We search for the pressure at which the mean nearest-neighbour distance of Cs2ZnPbBr6 (Pmm2) reaches 2.799 Å within 0.005 Å, computing each run with LDA in the unnamed plane-wave code. The setup permits runs at 0, 1, 2 and 3 GPa. No intermediate or further settings enter the calculation.

We start at 0 GPa and obtain 2.813 Å.

So far the value is too high. We know that pressure usually brings the atoms closer together. The next run therefore uses 1 GPa and returns 2.789 Å. The search ends without a match. Settings 0 GPa and 1 GPa sit next to each other and their results enclose 2.799 Å, yet both miss the tolerance. The nearer one is 1 GPa at 2.789 Å. Interpolating linearly between them gives roughly 0.6 GPa.